This workflow searches 9 crystals that contain aluminium for a formation energy of -0.608 eV/atom, accepting results within 0.030 eV/atom. Each candidate is calculated in turn with LDA in Quantum ESPRESSO.

The mean nearest-neighbour distance of each candidate is known from earlier calculations and is listed below.

```
candidate         mean nearest-neighbour distance (Å)
Al7Pd3 (Im-3m)                                  2.530
Al3Cu5 (Cmmm)                                   2.458
AlCo (CsCl type)                                2.420
Al4AsP3 (P-43m)                                 2.367
KYAl8 (C2/m)                                    2.692
ScAlInN3 (C2/m)                                 2.082
AlCoW (P3_112)                                  2.559
NbAl3 (I4/mmm)                                  2.681
ZnAl2Se4 (I-4)                                  2.394
```

In earlier results for crystals that contain aluminium, crystals whose mean nearest-neighbour distance is larger mostly have a formation energy that is higher as well. This trend steers the search.

For the first candidate, NbAl3, the result is -0.441 eV/atom. As the value exceeds the target, a crystal with a smaller mean nearest-neighbour distance is chosen next. This is Al7Pd3, at 2.530 Å, and the result is -0.596 eV/atom. The value is close enough to -0.608 eV/atom, so this is the crystal required.